Finding the number of layers that gives MoSe2 (P6_3/mmc) a prescribed electron affinity

For MoSe2 (P6_3/mmc), the electron affinity depends on the number of layers. The aim is to find the setting that gives 4.261 eV within a tolerance of 0.020 eV, and LDA calculations in Quantum ESPRESSO are used for this. Prior to these calculations, each crystal structure was relaxed with PBE+D3(BJ). Calculations can be carried out at the following settings only: 1, 2, 3 and 5 layers.

The first run, at 1 layer, gives 4.015 eV. A result that is too low was obtained at the extreme setting used first. Hence only the settings on the remaining side need be considered. With 2 layers, the value 4.266 eV is found. The result agrees with the target within the tolerance, so the search is stopped after two runs.